# Maximum zone-centre phonon frequency without LO shift among crystals of space group P6_3/mmc

Calculations with rVV10 in VASP are made, one candidate after another, to find which of 9 crystals of space group P6_3/mmc reaches a maximum zone-centre phonon frequency without LO shift of 1547.5 cm⁻¹ within 10.0 cm⁻¹. The mean atomic mass is already known for each candidate and is listed below:

```
candidate,mean atomic mass (u)
HfSe2,112.1
AlS,29.5
C,12.0
WS2,82.7
InSe,96.9
GaS,50.9
MoSe2,84.6
MoTe2,117.0
InS,73.4
```

Earlier results for crystals of space group P6_3/mmc show that those with a higher mean atomic mass mostly have a lower maximum zone-centre phonon frequency without LO shift. This guides the choice of candidates.

The first candidate is WS2, for which the maximum zone-centre phonon frequency without LO shift comes out as 417.6 cm⁻¹. As the result falls short of the target, the next candidate should have a lower mean atomic mass. C, with 12.0 u, gives 1554.2 cm⁻¹. Since this result is within the tolerance, the crystal in question is the one looked for.